Which pressure gives ZnCdO2 (I4_1/amd) the volume per atom we want

This search looks for the pressure that gives ZnCdO2 (I4_1/amd) a volume per atom of 11.24 Å³, within 0.03 Å³. All runs use PBEsol in VASP. The available settings are 0, 2.5, 5 and 10 GPa, and no others can be run.

Our first run is at 2.5 GPa, with a result of 11.31 Å³.
So far the result is too high. The physics helps here: pressure lowers the volume per atom. Following that, we go to 10 GPa, which gives 10.87 Å³.
Since the target falls between 2.5 GPa and 10 GPa, the next run is at 5 GPa, in between. The result is 11.15 Å³.
No setting hits the target here. 2.5 GPa and 5 GPa sit next to each other and their results bracket 11.24 Å³, yet both miss the tolerance. The nearest one is 2.5 GPa, at 11.31 Å³, and interpolating linearly between them puts the target at roughly 3.6 GPa.